Which of these 8 crystals that contain titanium has a density of states near the Fermi level of 0.284 states/eV per atom, within 0.020 states/eV per atom? The density of states near the Fermi level is calculated with PBEsol+SOC in GPAW 26.7.0, one candidate at a time. The crystal structures were relaxed with PBE before these calculations.

The candidates and their known values of mean atomic mass are listed below.

\begin{tabular}{lrr}
\hline
candidate & structure & mean atomic mass (u) \\
\hline
TiTa2NbC4 & P2/m & 68.8 \\
ZrTiSi2 & Pmmm & 48.8 \\
Ti2SiGe & Pmmm & 49.1 \\
TiMoSe2 & P-3m1 & 75.4 \\
TiMo & Cmmm & 71.9 \\
TiWSe2 & P-3m1 & 97.4 \\
HfTiN2 & P-6m2 & 63.6 \\
HfTiSi4 & Amm2 & 56.4 \\
\hline
\end{tabular}

Since earlier results for crystals that contain titanium show a higher mean atomic mass mostly going with a higher density of states near the Fermi level, the search follows that pattern when choosing candidates.

First up is HfTiSi4. Its density of states near the Fermi level comes out at 0.239 states/eV per atom. The result is below the target, so the next candidate should have a higher mean atomic mass. HfTiN2, with 63.6 u, comes out at 0.281 states/eV per atom. That fits, so the search stops with this crystal.